To find the pressure at which the mean nearest-neighbour distance of CdCu2SnO4 (P-3m1) is 1.8758 Å, within 0.0020 Å, I ran a series of calculations with PBEsol in VASP 6.6.1. I should add that I can only run the calculations at 0, 4, 8 and 16 GPa and at nothing in between.

My starting point was 0 GPa, and the result there was 1.8997 Å. Since the value was too high and pressure usually brings the atoms closer together, the sensible next step was 4 GPa. It gave 1.8866 Å.

A straight line through the last two runs reaches the target at about 7.3 GPa, and the nearest setting available is 8 GPa, which gave 1.8753 Å. Since this lies within the tolerance, the search was complete after three runs.